**Selecting from crystals that contain arsenic by minimum direct gap**

The workflow calculates the minimum direct gap of 14 crystals that contain arsenic, one at a time. It stops when a result lies within 0.05 eV of 1.89 eV. The calculations use LDA (VWN) in FLEUR MaX-R8.1. Structure relaxation was done in a separate step with r2SCAN. The following table lists the mean atomic mass of the candidates, which is already known.

| candidate | structure | mean atomic mass (u) |
|---|---|---|
| Ga2BSbAs2 | P3m1 | 70.3 |
| Ca4As2O | I4/mmm | 46.6 |
| Ga3As2P | Cc | 65.0 |
| Al5AsP4 | I-4 | 33.4 |
| Al2InAs3 | P3m1 | 65.6 |
| Tl3AsS3 | R3m | 112.0 |
| Al4As3P | Pmm2 | 45.5 |
| B2AsP | P-4m2 | 31.9 |
| MgSiAs2 | I-42d | 50.6 |
| NaAsF6 | R-3 | 26.5 |
| BAs | R-3m | 42.9 |
| Al2BAs3 | P3m1 | 48.3 |
| GaBAs2 | P-4m2 | 57.6 |
| AlAs | zinc blende | 51.0 |

In earlier results for crystals that contain arsenic, the mean atomic mass and the minimum direct gap mostly move in opposite directions. Candidates with a higher mean atomic mass are therefore expected to have a smaller minimum direct gap. This guides the choice.

The first candidate is NaAsF6. Its minimum direct gap comes out as 5.56 eV.

The value is too high. Ga2BSbAs2 is calculated next, because its mean atomic mass of 70.3 u is higher. The result is 0.60 eV.

A linear estimate from the last two results points to a mean atomic mass of about 58.9 u. The closest remaining candidate is GaBAs2, with 57.6 u. Its result is 0.63 eV.

The result lies below the target. The search moves to a lower mean atomic mass. The next candidate is Al5AsP4, with 33.4 u. It yields 1.84 eV.

This crystal is the one that was looked for. The search ends here.